### A search over crystals that contain tellurium for a chosen value of maximum zone-centre phonon frequency without LO shift

Among 14 crystals that contain tellurium, we look for one with a maximum zone-centre phonon frequency without LO shift of 181.2 cm⁻¹, within 10.0 cm⁻¹. The maximum zone-centre phonon frequency without LO shift is calculated with PET-OMat-S+D3(BJ) in UPET 0.3.1 for one candidate after another. We start from the mean atomic mass of the candidates, known in advance and given in the following table.

```
candidate     structure  mean atomic mass (u)
Mn2Cd4Te3Se3         Pm                  98.3
ZnCdTeSe           Pmm2                  96.1
MgMnTe2            P3m1                  83.6
ScSb3Te2Se4          Cm                  98.1
W4TeSe7              Cm                 118.0
Zn4Te3S              Cm                  84.5
Ga2Sb2Te3S3          Cm                  86.2
BiSb3Te4Se2          Pm                 124.3
BiSb3Te3Se3          Pm                 119.4
Al8Te4Se3S         P3m1                  62.2
Mg3Cd3Te4S2          Pm                  82.1
Sb4Te4SeS            Pm                 110.8
Mo2TeS3              Cm                  69.3
SnBi2Sb2Te7       P-3m1                 139.4
```

We let earlier results for crystals that contain tellurium guide the choice. In those, a higher mean atomic mass mostly came with a lower maximum zone-centre phonon frequency without LO shift.

First we calculate ScSb3Te2Se4 and find 229.1 cm⁻¹. This is too high, so we turn to a crystal with a higher mean atomic mass: Sb4Te4SeS, whose mean atomic mass is 110.8 u. It gives 205.4 cm⁻¹. By a straight-line estimate, we want a mean atomic mass of about 123.8 u. The remaining candidate closest to this is BiSb3Te4Se2, at 124.3 u, and it gives 167.0 cm⁻¹. A straight line through the last two results puts the target at a mean atomic mass of about 119.3 u. Among the crystals left, BiSb3Te3Se3 comes nearest, with 119.4 u, and it gives 178.7 cm⁻¹. This is the crystal we were looking for, and the search ends here after four runs.